**Progress on finding the biaxial strain in the (0001) plane that gives TaNb3C4 (P-6m2) the wanted density**

We have been determining, by calculation with PBE in VASP, which biaxial strain in the (0001) plane gives TaNb3C4 (P-6m2) a density of 7.77 g/cm³ to within 0.02 g/cm³. Our runs are restricted to 0, +0.8, +1.6 and +2.4 %, which means any answer must come from among these points.

The search opened with a run at +0.8 %, which gave 7.87 g/cm³. Since stretching a crystal usually lowers its density, and the value found so far was too high, the search shifted to +1.6 %, where the result was 7.77 g/cm³. This lies within the tolerance, so the search ended here after two runs.